**Screening point defects in crystals that contain germanium for a crystal with a given substitution energy**

Using r2SCAN in GPAW 26.7.0, we calculate the substitution energy of 9 point defects in crystals that contain germanium one by one until a value of 0.52 eV, within 0.07 eV, turns up. The candidates and their change in volume per atom, as found in earlier calculations, are these:

```
candidate  crystal structure                      defect  change in volume (%)
Ru4Si3Ge                  R3  Al-doped, cell of 32 atoms                  -0.3
SiGe5                   C2/m  Al-doped, cell of 24 atoms                   0.5
Si4GeC3                 Pmm2  Al-doped, cell of 32 atoms                   0.0
Si5Ge7                  P3m1  Sb-doped, cell of 36 atoms                   1.9
Si5Ge2                  Imm2  As-doped, cell of 28 atoms                  -0.3
SiGe6                   R-3m  Sb-doped, cell of 42 atoms                   1.8
Si4Ge                     Cm  Mg-doped, cell of 30 atoms                   1.8
Si7Ge2C3                  Cm  As-doped, cell of 36 atoms                   0.2
Si2Ge                   P3m1  As-doped, cell of 24 atoms                   0.3
```

Earlier results for point defects in crystals that contain germanium show that those with a larger change in volume per atom mostly have a higher substitution energy. We use this to guide the choice. First up is Mg-doped Si4Ge, which gives 2.27 eV. That result is too high, so a crystal with a smaller change in volume per atom comes next: As-doped Si2Ge, whose change in volume per atom is 0.3 %. It gives 0.54 eV. This crystal meets the target, and the search ends after two runs.